The question here is at which pressure the lattice parameter a of Ba2TiPbO6 (P4/mmm) reaches 4.1141 Å, within 0.0060 Å. Calculations with PBEsol in VASP are used to answer it. Calculations are available only at the following settings: 0, 4, 8 and 16 GPa.

At 0 GPa, the first run gives 4.1488 Å. With the result too high, we can rely on a simple physical fact: pressure usually shortens the lattice parameters. The setting that this suggests next is 4 GPa, and it gives 4.1128 Å. With that, the target is met within the tolerance, and the search ends.